We wish to know the strain along [001] under uniaxial stress at which the mean nearest-neighbour distance of SnP (rock salt) comes to 2.792 Å, give or take 0.001 Å. Calculations with PBE, carried out in GPAW 26.7.0, will settle the question. We are restricted to the settings 0, +1.5, +3 and +4.5 %, since runs are possible at these and at no others.

A first calculation at +3 % yields 2.778 Å. The result falls short of the target, and one run gives no sense of direction, so the next trial is at 0 %. It returns 2.792 Å. This is within the tolerance, so the search stops here.